# The maximum zone-centre phonon frequency without LO shift of crystals of space group P3m1 that contain tellurium: looking for a target value

Which of 8 crystals of space group P3m1 that contain tellurium has a maximum zone-centre phonon frequency without LO shift of 124.0 cm⁻¹, within 3.0 cm⁻¹? To find out, the maximum zone-centre phonon frequency without LO shift was calculated for one candidate after another with SevenNet-0 in SevenNet. The mean nearest-neighbour distance of each candidate is already known from earlier calculations and is listed in the table below.

| candidate | mean nearest-neighbour distance (Å) |
|---|---|
| Hg2TeSe | 2.7540 |
| Mg6TeSeS4 | 2.5087 |
| Zn5PbTe6 | 2.7165 |
| ZnCdTeSe | 2.5901 |
| Zn4TeSe3 | 2.5096 |
| Cd2TeSe | 2.7383 |
| Zn2TeSe | 2.5442 |
| AuSbTe2 | 2.8428 |

The choice of candidates was guided by earlier results for crystals of space group P3m1 that contain tellurium, in which a larger mean nearest-neighbour distance is mostly accompanied by a lower maximum zone-centre phonon frequency without LO shift. I began with Zn4TeSe3, which gives 207.4 cm⁻¹. Since the result is too high, I moved to Zn5PbTe6, whose mean nearest-neighbour distance is larger at 2.7165 Å, and this gives 164.9 cm⁻¹. The value is above the target, so the next candidate has a larger mean nearest-neighbour distance. This is Hg2TeSe (2.7540 Å), which gives 143.9 cm⁻¹. As this is too high, a crystal with a larger mean nearest-neighbour distance was needed, and AuSbTe2, at 2.8428 Å, gives 123.5 cm⁻¹. The result is within the tolerance of the target, which means this is the crystal being looked for. The search took four runs.